# The pressure that gives SiGe2Sn (Pmm2) a chosen lattice parameter b

For SiGe2Sn (Pmm2), the lattice parameter b depends on pressure. The aim is a value of 4.1330 Å, within 0.0050 Å. The calculations are done with PBE in GPAW 26.7.0. The settings at which a calculation may be performed are restricted to 0, 1, 2, 3 and 4 GPa.

The first run is at 0 GPa. It gives 4.2039 Å.

So far the result was too high. It is known that pressure usually shortens the lattice parameters. That pointed to 2 GPa as the next setting. The run gave 4.1498 Å.

A straight line through the last two runs reaches the target at about 2.6 GPa. The nearest available setting is 3 GPa. It gives 4.1313 Å.

The target is met within the tolerance. That ends the search after three runs.